## Matching a target band gap within crystals of space group Imm2 that contain phosphorus

The aim is to find, among 8 crystals of space group Imm2 that contain phosphorus, a crystal whose band gap is within 0.040 eV of 0.808 eV. Each candidate is calculated in turn with G0W0@PBE in VASP 6.6.1. The calculations use structures previously relaxed with r2SCAN. The table gives the known mean atomic mass of each candidate.

```
candidate  mean atomic mass (u)
AlIn2As2P                  72.9
Al2GaAsP2                  43.4
In3AsP2                    80.2
Ga2InAs2P                  72.5
Al3SbAsP                   51.4
GaIn2P3                    65.4
B3As2P                     35.5
Ga3SbAsP                   72.8
```

Since earlier results for crystals of space group Imm2 that contain phosphorus show that a higher mean atomic mass mostly goes with a smaller band gap, the choice follows this trend. First, Al2GaAsP2 is calculated, giving 2.018 eV. Being too high, the result calls for a higher mean atomic mass. AlIn2As2P, with 72.9 u, gives 1.196 eV. A higher mean atomic mass should lower the result, so In3AsP2 (80.2 u) is calculated next, giving 0.735 eV. After three runs, the search (target: 0.808 eV) ended without a match. The results and the guiding rule point to a mean atomic mass between 72.9 u and 80.2 u, yet no remaining candidate lies in that interval. The closest result was 0.735 eV, for In3AsP2.